## Finding the biaxial strain in the (0001) plane that gives AlGa2InO6 (R3) a wanted band gap

Using r2SCAN+D3(BJ) in GPAW 26.7.0, the band gap of AlGa2InO6 (R3) is calculated at several values of the biaxial strain in the (0001) plane until it comes to 2.96 eV, within 0.02 eV. All structures used here come from an earlier relaxation with PBE. The available settings are -1, -0.5, 0, +0.5 and +1 %. Runs at other values are not possible.

Starting at −1 %, the value comes out as 3.20 eV. Next run: −0.5 %, which gives 3.14 eV. It was chosen because the first run used a setting at one end of the range and gave too high a value, so all remaining candidates lie on one side. A linear estimate through the two latest runs points to about +1.00 %. Taking the nearest setting, +1 %, we obtain 2.91 eV. The linear estimate from the last two runs is about +0.67 %. The nearest setting that can be used is +0.5 %. It gives 2.99 eV. Settings +0.5 % and +1 % are neighbours, and their results bracket 2.96 eV. Neither is close enough. The nearest result comes from +0.5 % (2.99 eV). Linear interpolation puts the target near +0.69 %.